## Adjusting pressure to bring TiO2 (P4_2/mnm) to a target volume per atom

I search for the pressure that gives TiO2 (P4_2/mnm) a volume per atom of 10.376 Å³ (tolerance 0.030 Å³), calculating with PBE in VASP 6.6.1. Runs are possible at 0, 3, 6 and 12 GPa only, so I have to work with those points.

At 0 GPa the first run gives 10.679 Å³.

The last result is too high, and pressure lowers the volume per atom. I therefore chose 6 GPa as the next setting. Result: 10.389 Å³. That is inside the tolerance, and I need no further runs.